### Screening crystals of space group R32 by volume per atom

This search goes through 16 crystals of space group R32 one at a time, calculating the volume per atom with PBE in VASP 6.6.1, until one reaches 21.58 Å³ within 1.00 Å³.

Known values of the mean atomic mass for the candidates are as follows.

| candidate | mean atomic mass (u) |
|---|---|
| B3C2 | 11.3 |
| Zr3Bi2F3 | 93.6 |
| Nb | 92.9 |
| LiF | 13.0 |
| SnF5 | 35.6 |
| SiO2 | 20.0 |
| Si5Ge2 | 40.8 |
| Zr2S3 | 55.7 |
| Sn3S5 | 64.6 |
| CsPbCl3 | 89.3 |
| MgZn2O3 | 33.8 |
| Cd3Te2 | 118.5 |
| Ge | 72.6 |
| Si3N2 | 22.5 |
| Cd3O | 88.3 |
| V2AlN3 | 28.5 |

The choice is guided by earlier results for crystals of space group R32: in these, a higher mean atomic mass usually comes with a larger volume per atom.

1. The first candidate is Cd3Te2, with a volume per atom of 32.58 Å³.
2. That is too high, so next is a crystal with a lower mean atomic mass: Cd3O, at 88.3 u. It gives 19.67 Å³.
3. A linear estimate from the last two points suggests a mean atomic mass near 92.8 u. The closest remaining candidate is Nb, at 92.9 u, giving 21.20 Å³.

That identifies the crystal sought, and no further candidates are needed.